Which pressure brings the minimum direct gap of Al2SeS (P-6m2) to 2.308 eV, within 0.005 eV? PBE+D3(BJ) calculations in VASP are made at several settings to find out. The available settings are limited to 0, 1, 2 and 4 GPa.

At 0 GPa, the first result is 2.348 eV. With the extreme setting, the first result was too high. The search therefore continued on the one remaining side with 1 GPa, which gave 2.311 eV. This meets the target of 2.308 eV within the tolerance, and the search stops after two runs.